Calculations with HSE06@PBE in GPAW 26.7.0 are used to find the strain along [001] under uniaxial stress at which the minimum direct gap of MgZn4O5 (C2/m) matches 3.567 eV, with a tolerance of 0.005 eV. Prior to these calculations, the crystal structures were relaxed with r2SCAN. Runs were possible at 0, +0.75, +1.5 and +2.25 % only, and the discussion below is confined to these settings.

As a starting point, the calculation at 0 % gives 3.629 eV. The value obtained at the extreme setting used first is too high. This leaves only the settings on one side to be examined, beginning with +0.75 %, for which the calculation gives 3.598 eV. A straight line through the last two results reaches the target at about +1.50 %. The nearest available setting is +1.5 %, which gives 3.564 eV. The deviation from the target is within the tolerance. The search is accordingly complete after three runs.